**A search by band gap among crystals of space group Cm**

Question: which of 10 crystals of space group Cm has a band gap of 1.2 eV, within 0.1 eV? The band gap is calculated with PBEsol in CP2K 2026.2, one candidate at a time. The table lists the formation energy of each candidate. The values come from earlier calculations.

| candidate | formation energy (eV/atom) |
|---|---|
| KPTeH2O3 | −1.4280 |
| Al2InSbAs2 | −0.2301 |
| Ta3Si4Ge2C5 | 0.0677 |
| Bi2Sb2P3Br3 | −0.0209 |
| Al2Ga3InAs6 | −0.3078 |
| Sc2AlInN4 | −1.2571 |
| Ge3Sn2Te3Se2 | −0.2715 |
| TaWN2 | −0.6492 |
| RbPTeH2O3 | −1.4268 |
| Ti3TaAl8 | −0.3902 |

For crystals of space group Cm, a higher formation energy mostly goes with a smaller band gap. We use this to pick the next candidate.

For Ta3Si4Ge2C5, the first candidate, the calculation gives 0.0 eV.

Too low. Next comes a crystal with a lower formation energy, TaWN2 (−0.6492 eV/atom). Result: 0.0 eV.

Since the result is too low, the next candidate has a lower formation energy. This is RbPTeH2O3, with −1.4268 eV/atom. Its result: 2.7 eV.

The result is above the target. So the next pick is Sc2AlInN4, with a higher formation energy of −1.2571 eV/atom. It gives 1.2 eV.

The result is within the tolerance. The search ends with this crystal.